Which of 12 single layers that contain tellurium has an effective hole mass of 0.63 mₑ, within 0.10 mₑ? The effective hole mass is calculated with r2SCAN+D3(BJ) in the unnamed plane-wave code, one candidate at a time. The table lists the minimum direct gap of the candidates, as obtained in earlier calculations.

```
candidate   minimum direct gap (eV)
SiBiTe3                       2.019
CdMoTeO6                      3.710
GaInTeSe                      2.192
InTe                          2.030
As2Te2S                       1.182
YSiTe3                        1.453
GeBiTe3                       1.726
TiGeTe6                       0.611
GaTeCl                        2.896
ZrHf2Te2S4                    1.438
Ga2TeSe                       1.745
ThTe3                         1.216
```

As a guide, earlier data on single layers that contain tellurium show that the effective hole mass is mostly larger for those whose minimum direct gap is larger.

The search starts with ZrHf2Te2S4, which gives 0.25 mₑ.

This is below the target, so the next candidate has a larger minimum direct gap: GeBiTe3, with a minimum direct gap of 1.726 eV. It gives 0.67 mₑ.

This matches the target within the tolerance, so this crystal is the one sought.